For In4I2BrCl (Cm), the pressure is varied until the lattice parameter b reaches 4.4621 Å within 0.0040 Å. All runs use LDA in CP2K. The workflow accepts 0, 0.5, 1 and 1.5 GPa as settings and no others.

The search starts at 0 GPa, where the result is 4.4905 Å. 1 GPa is chosen next because the value is too high and pressure usually shortens the lattice parameters. The calculation returns 4.4399 Å. The last two runs define a straight line that meets the target at about 0.56 GPa. The nearest possible setting, 0.5 GPa, yields 4.4635 Å. The target of 4.4621 Å is met within the tolerance after three runs.

Each run mentioned so far is listed below, ordered by the time it was made.

```
pressure (GPa)   b (Å)
0               4.4905
1               4.4399
0.5             4.4635
```